We seek the biaxial strain in the (010) plane at which MoB (Cmcm) attains a density of 8.632 g/cm³ to within 0.008 g/cm³, determining it through r2SCAN calculations in VASP. It should be kept in mind that the available settings are limited to -0.5, 0, +0.5 and +1 %.

The first run, at 0 %, gives 8.580 g/cm³. The result so far was too low, and since stretching a crystal usually lowers its density, the next run used -0.5 %, which gave 8.632 g/cm³. This value is within the tolerance of the target, so no further runs were needed, and the search was complete after two runs.